The biaxial strain in the (0001) plane giving PbIBr (P3m1) a density of 5.84 g/cm³ (within 0.01 g/cm³) is sought. Each run uses rev-vdW-DF2 in VASP. Runs are available only at -0.8, 0, +0.8 and +1.6 %.

At 0 %: 5.92 g/cm³. Because stretching a crystal usually lowers its density, a value that is too high calls for a step toward +1.6 %. Run at +1.6 %: 5.84 g/cm³. The result is close enough to 5.84 g/cm³. Search ends.